Selecting among films that contain germanium by ionisation energy

Out of 13 films that contain germanium, one with an ionisation energy of 8.8 eV is wanted, within 0.2 eV. The ionisation energy of each candidate is calculated separately, with r2SCAN in VASP 6.6.1. Before these calculations, the structures were relaxed with PBE.

For each candidate, the band gap has been calculated before. These values are collected in the table below.

```
candidate	crystal structure	film	band gap (eV)
SiGe3(10-10)	P6_3mc	10.4 Å, H-capped	1.0
Ge3TeSeS(010)	Cm	8.0 Å	0.9
Ge5S2O8(001)	–	9 Å, S at the surface	1.9
NaAlGe(100)	P4/nmm	4.2 Å	0.3
SrCaGe(100)	Pnma	8.2 Å	0.2
GeSnSe2(11-20)	R3m	8.2 Å	1.1
Al4GeO8(001)	C2/m	22.9 Å	2.5
SiGeO4(100)	P-42_1m	6.5 Å	3.5
Ge15Sb2N18(0001)	–	8 Å, Sb at the surface	0.9
Si3GeC2(100)	Imm2	8.1 Å	0.4
GeSn(11-20)	R-3m	8.8 Å, H-capped	0.5
Si2Ge(001)	C2/c	16.2 Å, H-capped	0.8
Sr3Cd3Ge3Te8Se4(100)	–	13 Å, Se at the surface	1.0
```

For films that contain germanium, earlier results indicate that the ionisation energy is mostly higher where the band gap is larger. The choice of candidates follows this trend. Starting with Ge5S2O8(001), the calculated ionisation energy is 7.2 eV. This is too low, so the next candidate has a larger band gap: Al4GeO8(001), whose band gap is 2.5 eV. It gives 6.9 eV. Contrary to the rule of thumb, Al4GeO8(001) moved the result further from the target. This shows that the band gap is not all that matters. We continue. Since the value is too low, the next choice is SiGeO4(100), with a larger band gap of 3.5 eV. The result is 8.9 eV. With this result, the search for a crystal near 8.8 eV is complete.